Among 9 crystals that contain gallium, we search for one with a formation energy of -0.996 eV/atom, within 0.030 eV/atom. Candidates are calculated one at a time with PBE in VASP.

Each candidate's mean atomic mass is already available, as listed below.

\begin{tabular}{lr}
\hline
candidate & mean atomic mass (u) \\
\hline
GaSn (R-3m) & 94.2 \\
Li4GaTl3Se8 (R3m) & 83.9 \\
Al2GaInAsP3 (Cm) & 50.8 \\
AlGa2Sb2P (P3m1) & 73.5 \\
PrMn5Ga7 (Cm) & 69.5 \\
YSc2AlGa2N6 (Pmm2) & 35.8 \\
AlGa3Sb2As2 (R3m) & 78.7 \\
Al3GaIn4O12 (R3) & 40.1 \\
Sc2GaInN4 (C2) & 41.3 \\
\hline
\end{tabular}

For crystals that contain gallium, earlier results show mean atomic masses and formation energies rising together in most cases, and the choice of candidates follows this.

PrMn5Ga7 comes first and gives -0.207 eV/atom. Too high, so we move to a lower mean atomic mass: Sc2GaInN4, with 41.3 u, gives -0.811 eV/atom. The result is too high. Next is YSc2AlGa2N6, whose mean atomic mass is lower (35.8 u), giving -0.994 eV/atom. With the target of -0.996 eV/atom met within tolerance, this crystal ends the search. In total, three runs were made.